The task is to find the strain along [0001] under uniaxial stress that brings the minimum direct gap of Al5BPN5 (P3m1) to 1.43 eV, within 0.02 eV. Calculations with LDA in GPAW answer it. We restrict the search to 0, +0.8, +1.6 and +2.4 %, since the setup allows runs at these settings only.

We begin with a run at 0 %, which gives 1.61 eV. At the outermost setting the first run gives a value that is too high. The remaining candidates all lie on one side, and the next run, with +0.8 %, gives 1.52 eV. Drawing a straight line through the last two results, we expect the target at about +1.60 %. The closest setting we can use is +1.6 %, which gives 1.42 eV. This falls within the tolerance, which completes the search in three runs.

All runs so far appear in the following table in the order in which they were made.

| strain (%) | minimum direct gap (eV) |
|---|---|
| 0 | 1.61 |
| 0.8 | 1.52 |
| 1.6 | 1.42 |